The question here is at which biaxial strain in the (001) plane the band gap of AlF3 (ReO3 type) reaches 10.17 eV, within 0.03 eV. We answer it with HSE06@PBE calculations in GPAW. Structural relaxation had been done separately, with r2SCAN, prior to the calculations reported here. The available settings for this search are -2, -1, 0, +1 and +2 %, so the answer has to be taken from these alone.

We begin at +1 %, which yields 9.92 eV. The value is below the target. Since one run alone does not indicate the direction, we try −1 %, which gives 10.19 eV.

The search is therefore complete after two runs. An interpolation between the calculated points places the exact value of 10.17 eV near −0.85 %.